# Locating the biaxial strain in the (0001) plane at which W2Mo2Se3S5 (P3m1) attains a given volume per atom

To establish the biaxial strain in the (0001) plane that gives W2Mo2Se3S5 (P3m1) a volume per atom of 17.3 Å³ (tolerance 0.1 Å³), a series of PBE+D3(BJ) calculations was performed with VASP 6.6.1. Runs are available at -3, -1.5, 0, +1.5 and +3 % and at no other settings.

The first calculation, at 0 %, gave 18.2 Å³. The current result was too high, and given that stretching a crystal usually gives it more volume, the appropriate next setting was -1.5 %. This run returned 17.8 Å³. From a linear estimate through the last two runs, the target should be reached at roughly -3.4 %. At -3 %, the closest accessible setting, the value was 17.3 Å³. With this value inside the tolerance, the search was concluded.